PBEsol calculations in VASP, one candidate at a time, are used to find which of 11 crystals of space group P4/nmm has an effective hole mass of 1.65 mₑ to within 0.06 mₑ.

Known minimum direct gaps of the candidates, from earlier calculations:

```
candidate   minimum direct gap (eV)
NaCaAs                         1.27
ScInN2                         0.52
ZrPbN2                         0.61
BaCdPF                         1.05
KLaGeO4                        2.02
SrAgSCl                        1.25
CsKS                           2.35
CsKScAgCl6                     3.11
SrAgTeF                        1.33
BiClO                          2.91
CsMnSb                         0.61
```

Earlier results for crystals of space group P4/nmm show that those with a larger minimum direct gap mostly have a larger effective hole mass. This guides the choice of the next candidate.

Starting with SrAgSCl: 0.81 mₑ.

The result is too low. Moving to a larger minimum direct gap, CsKS at 2.35 eV gives 1.62 mₑ.

That is within the tolerance around the target of 1.65 mₑ, so this crystal is the answer. The search took two runs.